r2SCAN calculations in VASP 6.6.1, done one candidate at a time, are used to find which of 13 crystals of space group C2/m that contain sulfur has a mean nearest-neighbour distance within 0.020 Å of 3.001 Å.

The table gives the known mean atomic mass of every candidate.

| candidate | mean atomic mass (u) |
|---|---|
| Sn4Te2SeS | 105 |
| WCS | 76 |
| Pb4Te2SeS | 149 |
| HfTiPt2S8 | 73 |
| Ge4Te2SeS | 82 |
| TiSn3Te2Se2S4 | 79 |
| ZrTiS4 | 45 |
| Pb4SeS3 | 125 |
| MgVS2 | 35 |
| Sn5PbS6 | 83 |
| Mg4Te2SeS | 58 |
| SnPb3S4 | 109 |
| InCdS2Br | 74 |

Earlier results for crystals of space group C2/m that contain sulfur show that those with a higher mean atomic mass mostly have a larger mean nearest-neighbour distance, and we use this to guide the choice. We start with WCS, which gives 2.070 Å. The result is too low. Going to a higher mean atomic mass leads us to Pb4SeS3 (mean atomic mass 125 u), with a result of 2.999 Å. That is within the tolerance, so the search ends with this crystal.